Choosing among films that contain chlorine by electron affinity

The task is to find, among 11 films that contain chlorine, a crystal whose electron affinity is 1.015 eV. A deviation of 0.100 eV is allowed. The calculations use PBEsol in VASP 6.6.1, one crystal after another.

We already know the mean nearest-neighbour distance of every candidate from earlier calculations. The values are as follows.

| candidate | crystal structure | film | mean nearest-neighbour distance (Å) |
|---|---|---|---|
| Na5Br2Cl3(100) | C2/m | 9.1 Å | 2.7549 |
| Ag5Br2Cl3(100) | Immm | 3.9 Å | 2.4247 |
| Cd2PCl(11-20) | P3m1 | 4.3 Å | 2.4552 |
| Zr3Si3N6Cl2F4(010) | – | 7 Å, Cl at the surface | 1.7974 |
| CsMgCl3(10-10) | P6_3/mmc | 18.7 Å | 2.6959 |
| Ag2BrCl(11-20) | R-3m | 3.9 Å | 2.5132 |
| CsCl(001) | rock salt | 6.9 Å | 3.3686 |
| RbK2Cl3(110) | I4/mmm | 9.5 Å | 3.1232 |
| K2SCl2O5(010) | – | 11 Å, S at the surface | 1.7827 |
| AgCl(110) | rock salt | 9.6 Å | 2.6566 |
| K2MgCl4(100) | I4/mmm | 4.9 Å | 2.6165 |

Earlier results for films that contain chlorine show that those with a larger mean nearest-neighbour distance mostly have a smaller electron affinity. We use this to choose the next candidate.

The search begins with AgCl(110), which gives 4.667 eV.

This is too high. So we pick a crystal with a larger mean nearest-neighbour distance: CsCl(001), with 3.3686 Å. It gives 1.067 eV.

So this is the crystal we wanted. The search took two runs.